# Crystals of space group P3m1: selection by band gap

This section searches 13 crystals of space group P3m1 for a crystal with a band gap of 2.485 eV, allowing a deviation of 0.100 eV. Calculations with revPBE+D3(BJ) in Quantum ESPRESSO 7.5 are carried out for one candidate after another. The crystal structures were relaxed beforehand with a different method, PBEsol.

Each candidate's mean atomic mass is known beforehand and appears in the following table.

| candidate | mean atomic mass (u) |
|---|---|
| GaInSb2 | 107 |
| Al4SbAs2P | 51 |
| AlGaInAs3 | 73 |
| Al2GaAsP2 | 43 |
| CaZnO2 | 34 |
| Al6AsP5 | 33 |
| ZnSiN2 | 30 |
| Al5GaP3N3 | 28 |
| Mg2Cd4Te3Se3 | 93 |
| GaAl3N4 | 26 |
| Cd4Hg2SeS5 | 91 |
| In4SbAs2P | 95 |
| Ga4SbAs2P | 73 |

The choice is guided by earlier results for crystals of space group P3m1, in which a higher mean atomic mass was mostly accompanied by a smaller band gap.

The first candidate is GaAl3N4, whose band gap comes out as 3.417 eV. This is too high, so the next candidate should have a higher mean atomic mass: Al4SbAs2P, with 51 u. It gives 0.534 eV. From the last two results, a linear estimate puts the target at a mean atomic mass of about 34 u. The best match among the remaining candidates is CaZnO2, with 34 u. It gives 2.440 eV. This crystal meets the target of 2.485 eV within the tolerance, and the search ends after three runs.